# The biaxial strain in the (0001) plane at which SiGe2Sn (P3m1) reaches a desired density

This search asks which biaxial strain in the (0001) plane gives SiGe2Sn (P3m1) a density of 4.755 g/cm³, to within 0.020 g/cm³. Each step is a PET-MAD-S 1.6 calculation in UPET. Only the settings -2, -1, 0, +1 and +2 % are available for calculation.

A first calculation at 0 % yields 4.835 g/cm³. The value so far is too high. Since stretching a crystal usually lowers its density, the next run moves to +2 %, which gives 4.683 g/cm³.

A straight line through the last two runs reaches the target at about +1.1 %. The nearest available setting is +1 %, and it gives 4.758 g/cm³. That meets the target of 4.755 g/cm³ within the tolerance, so no further runs are needed.